Our target is a density of 6.854 g/cm³ for YSc2In3N6 (P3m1), with a tolerance of 0.020 g/cm³. The setting we vary is the biaxial strain in the (0001) plane, and each run uses PET-MAD-S 1.6 in UPET. Runs are limited to -1, 0, +1 and +2 %, and no other setting can be chosen.

The search begins with a run at 0 %, which gives 6.758 g/cm³. The next run uses -1 %. It was chosen because the value so far is too low and because stretching a crystal usually lowers its density. The result is 6.859 g/cm³. That is close enough to 6.854 g/cm³ to fall within the tolerance, and the search stops after two runs. An interpolation between the runs puts the exact value of 6.854 g/cm³ at about -0.95 %.